This exercise looks for a defect formation energy of 13.12 eV, within 0.50 eV, among 11 titanium vacancies. Candidates are run one after the other with MACE-MPA-0 in MACE. For each candidate the outward shift of the neighbours is already known from previous calculations, as shown below.

| candidate | crystal structure | defect | mean outward shift of neighbours (Å) |
|---|---|---|---|
| LuTiSi | P4/nmm | Ti vacancy, cell of 23 atoms | −0.01 |
| HfTi2GeO8 | Cmm2 | Ti vacancy (site 2 of 2), cell of 23 atoms | 0.16 |
| BaTiO3 | P4mm | Ti vacancy, cell of 29 atoms | 0.21 |
| HfTiN2 | C2 | Ti vacancy (site 1 of 3), cell of 35 atoms | 0.08 |
| BaSr2Ti3O9 | P-3m1 | Ti vacancy (site 1 of 2), cell of 29 atoms | 0.12 |
| BaTi2PbO6 | Imm2 | Ti vacancy, cell of 29 atoms | 0.28 |
| MgTi4O8 | R-3m | Ti vacancy (site 1 of 2), cell of 25 atoms | 0.11 |
| ZrTi5N6 | C2/m | Ti vacancy (site 2 of 3), cell of 35 atoms | 0.07 |
| Ti2VCN2 | P3m1 | Ti vacancy (next to 6 N), cell of 23 atoms | 0.07 |
| ZrHfTi2O8 | I-4m2 | Ti vacancy (site 2 of 2), cell of 35 atoms | 0.08 |
| Ti2Ga | P6_3/mmc | Ti vacancy (14-fold site), cell of 35 atoms | −0.03 |

The search is guided by earlier results for titanium vacancies: where the outward shift of the neighbours is larger, the defect formation energy is mostly higher too.

The search begins with the Ti vacancy in ZrTi5N6, which gives 3.77 eV. The result falls short of the target. We pick a crystal with a larger outward shift of the neighbours, the Ti vacancy in BaTiO3 at 0.21 Å, and obtain 13.47 eV. The search ends with this crystal, which meets the target after two runs.